# Determination of the pressure at which PbTe (rock salt) attains a target mean nearest-neighbour distance

It was to be determined at which pressure the mean nearest-neighbour distance of PbTe (rock salt) comes to 3.186 Å within 0.002 Å. Calculations were performed with UPET 0.3.1 at the PET-OMAD-S level. For this search, computations are limited to the settings 0, 0.5, 1, 1.5 and 2 GPa.

The search was started at 0 GPa. The result was 3.220 Å.

So far the result is too high. It is known that pressure usually brings the atoms closer together. Accordingly, 0.5 GPa is chosen as the next setting, and 3.208 Å is obtained.

The last two results, joined by a straight line, place the target at about 1.42 GPa. At 1.5 GPa, the nearest setting available, 3.187 Å was obtained.

This lies within the tolerance, and the search is ended.